The question is which of 9 crystals of space group P-4m2 has a Young's modulus of 123.10 GPa, within 3.00 GPa. The Young's modulus was calculated for one candidate at a time, with LDA in GPAW. For each candidate, the volume per atom from earlier calculations is as follows.

| candidate | volume per atom (Å³) |
|---|---|
| Na2MgZnAs2 | 20.2 |
| GeSiC2 | 10.9 |
| ZnCdTe2 | 29.5 |
| InAlSb2 | 30.6 |
| NbSiC2 | 12.0 |
| MgHgSe2 | 26.6 |
| Si5Sn3 | 24.5 |
| GaInSb2 | 30.3 |
| ZnCdO2 | 13.2 |

Among crystals of space group P-4m2, a larger volume per atom has generally gone together with a lower Young's modulus in earlier results. The selection here is guided accordingly.

The calculation for ZnCdO2, the first candidate, gives 72.31 GPa. The value is too low. Moving to a smaller volume per atom, the next candidate was GeSiC2, with 10.9 Å³, and it gave 409.11 GPa. Draw a straight line through the last two points. It reaches the target at a volume per atom of roughly 12.9 Å³. NbSiC2, at 12.0 Å³, is the closest match left. It gives 138.08 GPa. I have to report that the search did not turn up the crystal. From the data collected so far, and following the selection rule, its volume per atom ought to lie between 12.0 Å³ and 13.2 Å³. No candidate that has not yet been tried sits in that window. For reference, the closest result was 138.08 GPa for NbSiC2.